This section determines the pressure at which Hg3AsSe4I (P6_3mc) attains a volume per atom of 26.8 Å³, with a tolerance of 0.2 Å³. All runs use PBEsol in VASP 6.6.1. Calculations can be run only at the settings 0, 1.5, 3 and 4.5 GPa.

Starting at 3 GPa, we obtain 25.8 Å³. The value so far is too low. It is known that pressure lowers the volume per atom. The next setting is therefore 0 GPa, on the side this points to. It gives 28.6 Å³. The last two runs define a straight line. It meets the target at roughly 1.9 GPa, so the next run is at 1.5 GPa. The value is 26.9 Å³. With this result the target is met within the tolerance. In total the search took three runs.

For reference, the next table records every run in this section. The rows follow the order in which the runs were made.

| pressure (GPa) | volume per atom (Å³) |
|---|---|
| 3 | 25.8 |
| 0 | 28.6 |
| 1.5 | 26.9 |